For Al2Ga3As5 (I-4m2), we search for the biaxial strain in the (001) plane that brings the in-plane stress to -2.169 GPa, accepting any result within 0.200 GPa. All runs use PET-MAD-S 1.6 in UPET 0.3.1. Runs are available at -2, -1, +1 and +2 % and at no other settings.

The search opens with a run at +1 %, which gives 1.025 GPa. The value obtained so far is too high. Since more stretching needs more tensile stress, the next run uses -2 %, which gives -2.227 GPa. That is within the tolerance, and the search stops here, after two runs in total.